# Search among crystals that contain tin for a target band gap

We look for a crystal among 8 crystals that contain tin with a band gap of 0.489 eV, to within 0.060 eV. Each run covers one candidate, with PBEsol+D3(BJ) in GPAW 26.7.0. Relaxation of the structures was done earlier, with PBEsol. The mean atomic mass is available for all candidates:

| candidate | mean atomic mass (u) |
|---|---|
| SiSnSe2S2 (C2) | 61 |
| Cs2SnI6 (Fm-3m) | 127 |
| BeSnSeS (P3m1) | 60 |
| CsSnCl3 (cubic perovskite) | 72 |
| GeSnO4 (Cmmm) | 43 |
| CsRbSnF6 (P3m1) | 50 |
| SiGe4Sn3 (P3m1) | 84 |
| Cu2SnS3 (Cc) | 57 |

In earlier results for crystals that contain tin, the band gap is mostly smaller where the mean atomic mass is higher. This is used to pick candidates.

1. SiSnSe2S2 comes first and gives 1.591 eV.
2. Above target. The next candidate, CsSnCl3, has a higher mean atomic mass of 72 u and gives 0.528 eV.

This crystal is therefore the one looked for. Search complete after two runs.